# Selection among point defects in crystals that contain aluminium by substitution energy

The question is which of 10 point defects in crystals that contain aluminium has a substitution energy of 4.045 eV, within 0.070 eV. The substitution energy is calculated for one candidate at a time with LDA in CP2K 2026.2. The distance to the site's neighbours of each candidate is known from earlier calculations and is listed in the following table.

| candidate | crystal structure | defect | mean distance to neighbours (Å) |
|---|---|---|---|
| AlAgTe2 | I-42d | Cd-doped, cell of 32 atoms | 2.77 |
| AlGaInP3 | P3m1 | Si-doped, cell of 36 atoms | 2.30 |
| AlBSb2 | R3m | Si-doped, cell of 28 atoms | 2.66 |
| AlSe | P-6m2 | P-doped, cell of 32 atoms | 2.30 |
| Al4Sb2AsP | R3m | Ge-doped, cell of 32 atoms | 2.44 |
| AlF3 | R-3c | Ga-doped, cell of 32 atoms | 1.87 |
| Al2GaInP4 | P-42m | Sn-doped, cell of 32 atoms | 2.49 |
| YAl2 | cubic Laves | Sn-doped, cell of 24 atoms | 2.83 |
| Al2SbAs | C222 | Ga-doped, cell of 24 atoms | 2.54 |
| AlIn2Sb2As | P3m1 | Mg-doped, +2% biaxial strain in the (0001) plane, cell of 24 atoms | 2.73 |

For point defects in crystals that contain aluminium, previous calculations indicate that the substitution energy is mostly lower where the distance to the site's neighbours is larger. The candidates are selected on this basis.

1. For Cd-doped AlAgTe2, the first candidate, the calculation gives 0.983 eV.
2. Being below the target, the result points to a crystal with a smaller distance to the site's neighbours. For Si-doped AlGaInP3, with 2.30 Å, the calculation gives 1.841 eV.
3. Too low a result calls for a smaller distance to the site's neighbours. The candidate Ga-doped AlF3, at 1.87 Å, gives 4.086 eV.

This crystal is therefore the one sought, and the search ends.